We searched 12 crystals of space group F-43m that contain fluorine for one with a lattice parameter a of 9.01 Å, within 0.08 Å, computing the lattice parameter a of each candidate in turn with PBEsol in VASP 6.6.1.

For each candidate the mean atomic mass was known beforehand, as the table shows.

\begin{tabular}{lr}
\hline
candidate & mean atomic mass (u) \\
\hline
RbKCrF6 & 32.3 \\
CsRbInAgF6 & 55.5 \\
GaBSF4 & 26.9 \\
InBSF4 & 33.4 \\
CsKPdF6 & 43.6 \\
CsKMnF6 & 37.9 \\
CsNaGeF6 & 38.1 \\
AlBSF4 & 20.8 \\
RbKNiF6 & 33.0 \\
KVAgF6 & 34.7 \\
RbKAlAgF6 & 37.3 \\
RbKVF6 & 32.2 \\
\hline
\end{tabular}

In earlier results for crystals of space group F-43m that contain fluorine, the lattice parameter a was mostly larger where the mean atomic mass was higher. The search uses this as a guide.

The search began with RbKNiF6, with a result of 8.25 Å.

This is too low, so we turned to a crystal with a higher mean atomic mass: CsKPdF6, whose mean atomic mass is 43.6 u, gives 8.67 Å.

Joining the last two results by a straight line suggests a mean atomic mass of roughly 52.2 u. The closest remaining candidate is CsRbInAgF6, at 55.5 u, which yields 8.96 Å.

The target, 9.01 Å, is thus matched within the tolerance, and the search ends with this crystal after three runs.